I want to find, among 8 crystals of space group Pm that contain phosphorus, one with a band gap of 1.922 eV within 0.090 eV. Each candidate is calculated separately with LAK in VASP.

From earlier calculations, the candidates have the following volumes per atom.

```
candidate     volume per atom (Å³)
Ga4SbAs2P                    24.77
GaIn2BP4                     21.09
Al3GaAs2P2                   22.18
Al3InAs2P2                   23.50
Al3BAs2P2                    19.61
Ga2In2SbAs2P                 27.78
Y3Sc3FeSbP                   23.50
Na2AsPH8O10                   9.73
```

Among crystals of space group Pm that contain phosphorus, a larger volume per atom has mostly gone with a smaller band gap in earlier results, and this guides my choice.

1. My first choice is GaIn2BP4, which gives 0.829 eV.
2. The result is below the target. Next I try Al3BAs2P2, whose volume per atom is smaller (19.61 Å³), and obtain 1.354 eV.
3. The value is too low, so the next candidate is Na2AsPH8O10, with a smaller volume per atom of 9.73 Å³. It yields 4.942 eV.

Result of the search: none. With the rule I applied and the values obtained in three runs, the wanted volume per atom should be between 9.73 Å³ and 19.61 Å³. I checked the untried candidates, and none of them has a volume per atom in that range. The nearest of the computed results belongs to Al3BAs2P2, at 1.354 eV.